## Mean nearest-neighbour distance of C (diamond) as a function of biaxial strain in the (110) plane

The runs below seek the biaxial strain in the (110) plane at which C (diamond) has a mean nearest-neighbour distance of 1.5546 Å, within 0.0007 Å. All of them were carried out with PET-OMat-S+D3(BJ) in UPET. The settings available for runs are 0, +1, +2 and +3 %, and each run uses exactly one of them.

The initial run is made at 0 % and gives 1.5410 Å.

The value so far was too low, and since stretching a crystal usually moves its atoms apart, the search moved to +2 %, which gave 1.5499 Å.

A straight line through the last two runs reaches the target at about +3.1 %. The nearest available setting is +3 %, and the run there gives 1.5542 Å.

That result lies close enough to the target of 1.5546 Å, and no further runs were needed.